Among 10 crystals of space group Cm, which one comes to a bulk modulus of 83.1 GPa, within 0.8 GPa? To find out, Stillinger-Weber calculations are run in LAMMPS 22 Jul 2025, one crystal at a time. From previous calculations, the mean nearest-neighbour distances of the candidates are:

\begin{tabular}{lr}
\hline
candidate & mean nearest-neighbour distance (Å) \\
\hline
ZnHg2SeS2 & 2.44 \\
Zn2CdHgS4 & 2.39 \\
Hg10TeSe8S & 2.62 \\
ZnCd4Te2Se2S & 2.57 \\
ZnCdHgTe3 & 2.70 \\
Zn5Cd5Se8S2 & 2.47 \\
Hg7Te5Se2 & 2.72 \\
ZnCdHgSe3 & 2.52 \\
Cd5HgTe3Se3 & 2.67 \\
Cd3Hg3SeS5 & 2.54 \\
\hline
\end{tabular}

Among crystals of space group Cm, a larger mean nearest-neighbour distance has mostly gone with a lower bulk modulus in earlier results. The search uses this to pick candidates.

The search begins with ZnCd4Te2Se2S, whose bulk modulus is 53.2 GPa. That is below the target, so the next candidate has a smaller mean nearest-neighbour distance: Zn2CdHgS4, at 2.39 Å. It gives 82.7 GPa. Since this lies within the tolerance, the search ends with this crystal.